At what pressure does the lattice parameter a of W (bcc) reach 3.1419 Å, within 0.0009 Å? This is determined by calculations with PBEsol in the unnamed plane-wave code. Runs may be made at 0, 2, 4 and 6 GPa. No other settings are possible.

A first run is made at 0 GPa. It gives 3.1544 Å. The value obtained is too high. Physically, pressure usually shortens the lattice parameters. The search accordingly proceeds to 2 GPa, with a result of 3.1480 Å. Drawing a straight line through the last two results places the target at about 3.9 GPa. The run is made at 4 GPa, the nearest setting, and gives 3.1418 Å. This agrees with the target of 3.1419 Å within the tolerance. The search stops.